The question here is which of 13 crystals that contain molybdenum has a density of 11.988 g/cm³, to within 0.300 g/cm³. We calculate the density for one candidate at a time with r2SCAN in VASP.

The mean atomic mass of all candidates is already available, as shown in the following table.

```
candidate  structure  mean atomic mass (u)
TiTa4Mo         C2/m                   145
MoN          WC type                    55
PtMo            Pmma                   146
Sr2MnMoO6      Fm-3m                    42
HfMo2N3        P-3m1                    69
WMo2       CdI2 type                   125
Ta2WMoP4        P3m1                    96
WMoS6           P4mm                    59
NaMoO2          R-3m                    38
WMo3N4         P-3m1                    66
Ta2Mo2CN3       P3m1                    76
Hf2MoCN2       P-3m1                    82
Ti2AlMoC2     P6_3mc                    40
```

Among crystals that contain molybdenum, a higher mean atomic mass has mostly gone with a higher density in earlier results. We use this to choose the next candidate.

Starting with WMoS6, the result is 3.261 g/cm³. The value falls short of the target, which points to a higher mean atomic mass. The next candidate is PtMo, with 146 u, giving 15.929 g/cm³. The last two results, taken on a straight line, reach the target at a mean atomic mass of approximately 119 u. The candidate closest to this value is WMo2 (125 u), for which the result is 13.243 g/cm³. Too high, then, so we look for a lower mean atomic mass and pick Hf2MoCN2 (82 u). The result is 12.049 g/cm³. That matches the target of 11.988 g/cm³, and the search stops after four runs.